This search runs through 12 films with (001) faces, one calculation at a time, until one has an ionisation energy of 5.6 eV, within 0.2 eV. All calculations use HSE06@PBE in GPAW. The crystal structures used here had been relaxed beforehand with a different method, r2SCAN.

The table below gives the band gap for each candidate, taken from earlier calculations.

```
candidate,crystal structure,film,band gap (eV)
Sr2PdO3(001),Immm,19.1 Å,2.0
MgO(001),–,"8 Å, Mg at the surface",5.2
SrZrO3(001),Pnma,8.6 Å,5.2
BaMoS4(001),I4_1/a,12.2 Å,2.2
SrH2(001),Pnma,18.0 Å,4.0
SiO2(001),C2/c,13.7 Å,4.0
AgCl(001),rock salt,13.6 Å,2.4
GeO2(001),P4_12_12,12.6 Å,4.1
NaBiF6(001),Fm-3m,8.6 Å,5.4
HfSe2(001),P2_1/c,9.9 Å,1.8
CaI2(001),Pnnm,13.7 Å,4.8
Y2HfO5(001),Cmcm,16.1 Å,4.5
```

For films with (001) faces, earlier results suggest a useful rule: where the band gap is larger, the ionisation energy is mostly higher too. This helps decide which candidate to try.

The first candidate is SrZrO3(001), whose ionisation energy comes out at 7.0 eV. This is too high, so the next candidate should have a smaller band gap: Y2HfO5(001), with 4.5 eV. It gives 5.6 eV. With this, the target of 5.6 eV is met within the tolerance, and the search among the crystals is over.